The question was at which biaxial strain in the plane normal to [001] the minimum direct gap of TiO2 (anatase) comes to 2.80 eV, within 0.02 eV. We answered it with PBE calculations in the unnamed plane-wave code. The accessible settings are restricted to -4.24, -3.66, 0 and +0.75 %.

The starting point was +0.75 %, which gave 2.39 eV.

At the end of the range, the first run fell short of the target. This leaves only settings on one side as candidates. We therefore turn to −3.66 %. It gives 2.75 eV.

The last two runs define a straight line that meets the target at roughly −4.27 %. The nearest setting we could use was −4.24 %, and it gave 2.81 eV.

This lies within the tolerance of the target value. No further runs are needed.